Calculations with TPSS in VASP 6.6.1 are made, candidate by candidate, to find which of 12 crystals that contain tin reaches a density of 6.1 g/cm³ within 0.2 g/cm³.

Each candidate is listed below with its known mean atomic mass.

```
candidate           structure  mean atomic mass (u)
HfSnN2F2                P-4m2                  60.5
SrSnO3       cubic perovskite                  50.9
CoCu2SnTe4                 C2                 101.9
Si2Sn                   P-3m1                  58.3
Zr10AlIn6Sn             P-31m                  97.0
YMn6Sn6                P6/mmm                  87.0
MgSnAsP            I2_12_12_1                  62.2
MgSnSbP            I2_12_12_1                  73.9
Si3Sn                   P-4m2                  50.7
PdSn                     Pnma                 112.6
Si3GeSnC3                P3m1                  39.0
Mg2GeSn2O8               C2/m                  37.4
```

For crystals that contain tin, earlier results indicate that the density is mostly higher where the mean atomic mass is higher. Candidates are chosen accordingly.

The search starts with MgSnSbP, which gives 4.1 g/cm³. With the result too low, CoCu2SnTe4 is calculated next, as its mean atomic mass of 101.9 u is higher. The value obtained is 6.0 g/cm³. This is the crystal that was looked for. The search is concluded after two runs.